At which share of Al replaced by Ga does the volume per atom of Al4CO4 (Cmc2_1) come to 13.19 Å³, to within 0.02 Å³? This question is addressed through PBEsol calculations carried out in SIESTA. Runs are possible at 0, 37.5, 50, 87.5 and 100 % and at no other settings.

The initial run was made at 37.5 % and produced 13.13 Å³. The value falls short of the target, but from one run it cannot be told which way to go. A second calculation at 50 % was carried out for this reason and yielded 13.19 Å³. This lies within the tolerance of the target, and the search is concluded after two runs.